### Finding the pressure that gives CuSn3O4 (P4mm) a set mean nearest-neighbour distance

We calculate the mean nearest-neighbour distance of CuSn3O4 (P4mm) with r2SCAN+rVV10 in VASP at several values of the pressure until it equals 2.114 Å within 0.001 Å. The available settings are 0, 1.5, 3 and 6 GPa, and no others.

A first run at 6 GPa yields 2.093 Å. The value is too low. Since pressure usually brings the atoms closer together, the next setting is 1.5 GPa, which gives 2.108 Å. A straight line through the last two runs reaches the target near -0.3 GPa. The nearest available setting, 0 GPa, gives 2.114 Å. The result is close enough to 2.114 Å, so the search is complete after three runs.